# Finding a target maximum zone-centre phonon frequency without LO shift within crystals of space group Cmmm

Here I try to find, out of 13 crystals of space group Cmmm, one whose maximum zone-centre phonon frequency without LO shift is 341 cm⁻¹ within 20 cm⁻¹. Each candidate is calculated separately with PET-OMAD-S in UPET 0.3.1.

For all candidates, the mean atomic mass is known in advance:

| candidate | mean atomic mass (u) |
|---|---|
| TaAl4W | 78.8 |
| Al3PtRh2 | 80.3 |
| WMoO4 | 57.3 |
| TiTa2NbRu4 | 113.4 |
| ZrHf2NbN4 | 74.6 |
| VWSi4 | 57.9 |
| MgGa2As2 | 62.7 |
| AlMo | 61.5 |
| Cr2MoO9 | 28.7 |
| CaZrPd2Pb | 110.3 |
| MgW | 104.1 |
| W2MoSe9 | 97.9 |
| YSc6InN8 | 36.6 |

For crystals of space group Cmmm, a higher mean atomic mass has mostly gone with a lower maximum zone-centre phonon frequency without LO shift in earlier results, and this guided my choice. I start with MgW, whose maximum zone-centre phonon frequency without LO shift comes out at 287 cm⁻¹. That is too low, so I take a crystal with a lower mean atomic mass next: Al3PtRh2, with 80.3 u. It gives 333 cm⁻¹. This is the crystal I was looking for.